Crystals of four elements: locating a crystal with a prescribed density of states near the Fermi level

To identify a crystal with a density of states near the Fermi level of 0.142 states/eV per atom (tolerance 0.020 states/eV per atom) among 8 crystals of four elements, r2SCAN+D3(BJ) calculations were run in the unnamed code for one candidate at a time. Prior to these calculations, the structures were relaxed with PBE+D3(BJ).

The table below lists the mean atomic mass, known in advance for each candidate.

```
candidate           mean atomic mass (u)
ReMoSe2S2 (P-6m2)                     84
ZrReTe2S2 (P-6m2)                     99
ReWTe2S2 (P-6m2)                     115
Cd2Ge2P3Cl3 (C2/m)                    57
VMoTe2S2 (P3m1)                       78
ScBi3Te2Se (R3m)                     144
Ga2Cu2TeSe3 (R3m)                     79
TiReTe2S2 (P-6m2)                     92
```

Candidates were selected using the trend found earlier for crystals of four elements: a higher mean atomic mass mostly came with a higher density of states near the Fermi level.

1. Starting with TiReTe2S2, we obtained 0.770 states/eV per atom.
2. The value was above the target. A crystal with a lower mean atomic mass, VMoTe2S2 at 78 u, was calculated next and yielded 0.156 states/eV per atom.

This crystal was therefore the one sought, and the search ended.